Using r2SCAN in the unnamed plane-wave code, I searched 11 crystals that contain niobium for a density of 5.6 g/cm³, within 0.3 g/cm³, one calculation at a time.

Here is the mean atomic mass of each candidate, known in advance:

```
candidate,structure,mean atomic mass (u)
Ta2Nb3N5,P-6m2,71.1
TaNb3S8,Cmmm,59.7
HfNbCN,P4/mmm,74.4
LuNbS4,I4_1/a,66.0
NbWCN,P3m1,75.7
ZrHfNb2N4,Pmm2,63.9
BaSr4Ta2Nb2O15,P3m1,53.1
Na2Nb2S3O3,R3,37.6
NaNbO3,cubic perovskite,32.8
LuNbSi2O8,I-4m2,37.7
ZrTaNbN3,P3m1,67.9
```

For crystals that contain niobium, earlier results show a clear tendency: a higher mean atomic mass mostly comes with a higher density. I let this guide the choice. I started with Na2Nb2S3O3, which gives 3.8 g/cm³. Falling short of the target, I turned to a crystal with a higher mean atomic mass, BaSr4Ta2Nb2O15 at 53.1 u. It gives 6.5 g/cm³. That is too high, so next comes a crystal with a lower mean atomic mass: LuNbSi2O8, with 37.7 u. It gives 5.8 g/cm³. That value is what I was looking for, so the search ends with this crystal.